This search goes through 16 crystals that contain niobium one at a time, calculating the transverse speed of sound with PET-MAD-S 1.6 in UPET 0.3.1, until one reaches 4.37 km/s within 0.08 km/s.

The mean atomic mass is already known for each candidate:

| candidate | structure | mean atomic mass (u) |
|---|---|---|
| ZrHf2Nb2N5 | I4mm | 70.4 |
| NbMo5 | P4/mmm | 95.4 |
| Nb4Al2CN | P-3m1 | 56.5 |
| Ta5NbC3 | Cm | 114.9 |
| NbN | WC type | 53.5 |
| TaNb7 | I4/mmm | 103.9 |
| Hf2Nb2CN3 | R-3m | 74.6 |
| Nb3VC2N2 | P-6m2 | 47.7 |
| HfNbC2 | P-6m2 | 73.9 |
| Zr2HfNbN4 | P-6m2 | 63.7 |
| TiNbAl5Cu | P4/mmm | 42.4 |
| Nb2V2CN3 | P3m1 | 42.7 |
| Nb4CN2 | I4/mmm | 58.8 |
| NbP | NiAs type | 61.9 |
| HfNbGe4 | F222 | 93.7 |
| NbW2CN2 | Pm | 83.4 |

The choice is guided by earlier results for crystals that contain niobium: in these, a higher mean atomic mass usually comes with a lower transverse speed of sound. Starting with HfNbGe4, we obtain 3.15 km/s. The value is too low, so the next candidate, Zr2HfNbN4, has a lower mean atomic mass (63.7 u). It yields 4.36 km/s. This crystal matches the target of 4.37 km/s, and the search stops.